In-plane stress of Co6Pd (P-3m1) and the biaxial strain in the (0001) plane required for a given value

At what biaxial strain in the (0001) plane does the in-plane stress of Co6Pd (P-3m1) reach -6.19 GPa, within 0.60 GPa? Calculations with PET-OMat-S in UPET 0.3.1 are used to answer this. Calculations are available at the following settings only: -1.5, -0.75, +0.75 and +1.5 %.

A first run at -0.75 % gives -2.93 GPa.

It is known that more stretching needs more tensile stress. With the current value too high, the appropriate next setting is therefore -1.5 %, giving -5.96 GPa. The result meets the target within the tolerance, and the search stops here, after two runs.